### Searching crystals that contain cobalt for a given transverse speed of sound

This section searches 15 crystals that contain cobalt for a transverse speed of sound of 2.86 km/s, with a tolerance of 0.04 km/s. The calculations use EAM in LAMMPS 22 Jul 2025 and proceed candidate by candidate.

The mean nearest-neighbour distance of each candidate has been calculated before. The table that follows reports these results.

```
candidate  structure  mean nearest-neighbour distance (Å)
Co2NiAg       I4/mmm                                 2.63
AlCoCu2          R3m                                 2.56
Co2Ag         I4/mmm                                 2.55
FeCoPt2         Pmm2                                 2.58
Fe5CoNi4        C2/m                                 2.51
Co2Ni3Cu2         Cm                                 2.49
CoCu6Ag       P4/mmm                                 2.56
FeCo2Ni        P-6m2                                 2.51
Al2CoNi         P2_1                                 2.38
CoCu            Cmmm                                 2.48
Co2CuAg        P-6m2                                 2.56
Al8CoNi3       Pm-3m                                 2.43
Co2NiCu         R-3m                                 2.50
Co3Ni2Pt    I4_1/amd                                 2.50
CoCu3           Pmm2                                 2.53
```

Among crystals that contain cobalt, a larger mean nearest-neighbour distance has in earlier results mostly gone together with a lower transverse speed of sound. The search draws on this tendency.

For FeCo2Ni, the first candidate, the calculation yields 2.56 km/s.

This is too low, so a crystal with a smaller mean nearest-neighbour distance comes next. It is CoCu, with a mean nearest-neighbour distance of 2.48 Å, and it gives 2.62 km/s.

The next candidate, Al8CoNi3, has a smaller mean nearest-neighbour distance of 2.43 Å, since the last result was too low. It gives 2.84 km/s.

The tolerance is satisfied. The search ends with this crystal.